This search looks for the thickness of a film with (11-20) faces that brings the ionisation energy of AlGaPN (P3m1) to 5.067 eV (tolerance 0.020 eV). Calculations use PBE in VASP. The available settings are limited to 5.3, 7.1, 8.9 and 10.6 Å, and the answer must be sought among these.

Run 1 at 5.3 Å gives 5.439 eV. Since the first run already used an extreme setting and its value was too high, the search can only move one way. 8.9 Å is next and gives 5.151 eV. Right direction, not far enough yet. Next is 10.6 Å: 5.055 eV. This falls within the tolerance of the target, and the search ends after three runs.

The table below collects the runs above, oldest first.

```
thickness (Å)  ionisation energy (eV)
5.3                             5.439
8.9                             5.151
10.6                            5.055
```